Among 8 crystals of space group Amm2 that contain rhodium, we look for one whose longitudinal speed of sound equals 5.7 km/s, within 0.1 km/s, calculating one candidate after another with MACE-MPA-0 in MACE. Earlier calculations provide the following values of the mean nearest-neighbour distance for the candidates.

```
candidate	mean nearest-neighbour distance (Å)
Al3NiCuRh	2.47
CoRh	2.56
Al3CoRhRu	2.53
Eu2Rh4Si3As	2.55
La3Rh3Sn2Sb	2.92
La3Rh3SnSb2	2.93
Co7Rh	2.46
Al7Co4CuRh2	2.48
```

Among crystals of space group Amm2 that contain rhodium, a larger mean nearest-neighbour distance mostly goes with a lower longitudinal speed of sound, according to earlier results. The search uses this to choose among the candidates.

The search begins with La3Rh3Sn2Sb. Its longitudinal speed of sound comes out at 4.0 km/s. The result lies below the target. We move to a smaller mean nearest-neighbour distance and take CoRh (2.56 Å), which yields 5.7 km/s. This crystal is the one the search looks for, so the search ends here.